**Single layers with a chosen electron affinity**

Target: an electron affinity of 1.804 eV, within 0.100 eV. Candidates: 11 single layers. Method: HSEsol in the unnamed code, one calculation at a time. The geometries come from an earlier relaxation with PBEsol. We start from known values. Earlier calculations give the following band gap for the candidates:

| candidate | band gap (eV) |
|---|---|
| Y2Sb4Te9 | 1.440 |
| AlBr3 | 5.250 |
| PbSO3 | 4.936 |
| IrBr3 | 3.185 |
| In2Sb4Te9 | 0.381 |
| Bi2Sb4Te9 | 1.122 |
| CrBrO | 2.898 |
| RuBr3 | 1.136 |
| Sc2Sb4Te9 | 1.167 |
| CrClO | 3.303 |
| Cr2BrClO2 | 3.101 |

For single layers, a larger band gap mostly goes with a smaller electron affinity. We use this to pick the next candidate.

The search begins with In2Sb4Te9, whose electron affinity is 4.771 eV.

The result is above the target. So the next pick is PbSO3, with a larger band gap of 4.936 eV. It gives 1.641 eV.

The last result is too low. So a crystal with a smaller band gap is next: CrClO, with 3.303 eV. It gives 4.187 eV.

After three runs, no crystal was found. The wanted crystal should have a band gap from 3.303 eV to 4.936 eV. This follows from the results and from the rule that guided the search. None of the remaining candidates falls in that window. The nearest value came from PbSO3: 1.641 eV.